The question is which biaxial strain in the (001) plane brings the band gap of Na2Sb2TeSe3 (Pm) to 0.76 eV, within 0.01 eV. Calculations with PBE in Quantum ESPRESSO answer it. The structures were relaxed beforehand with PBEsol. The set of possible settings is limited to -3, -2, -1 and 0 %.

Run one is at 0 %. It gives 0.68 eV. The first setting lay at the edge of the range. The resulting value was too low. The search could only continue in one direction. It continued with -2 %. The value there is 0.78 eV.

The runs at -2 % and 0 % bracket the target. So -1 %, in between, comes next. It gives 0.73 eV. No available setting hits 0.76 eV within the tolerance. The target lies between the results for -2 % and -1 %. The closest is -2 %, with 0.78 eV. Interpolating linearly between -2 % and -1 % gives about -1.6 %.

Below is the full list of runs, from first to last.

| strain (%) | band gap (eV) |
|---|---|
| 0 | 0.68 |
| -2 | 0.78 |
| -1 | 0.73 |